The aim is to find the pressure at which the lattice parameter a of SrTi2PbO6 (P4/mmm) equals 3.8735 Å to within 0.0040 Å. I use PBE calculations carried out with Quantum ESPRESSO 7.5. Calculations were feasible at 0, 3, 6, 9 and 12 GPa and at no other setting.

My first run, at 3 GPa, gives 3.9295 Å.
At this point my result was too high. It is known that pressure usually shortens the lattice parameters, so the next setting I chose was 9 GPa, and it yielded 3.8899 Å.
From a linear estimate based on the last two runs, I expect the target near 11.5 GPa. I run the closest available setting, 12 GPa, and obtain 3.8720 Å.
The result agrees with 3.8735 Å within the tolerance, which concluded the search. In total I made three runs.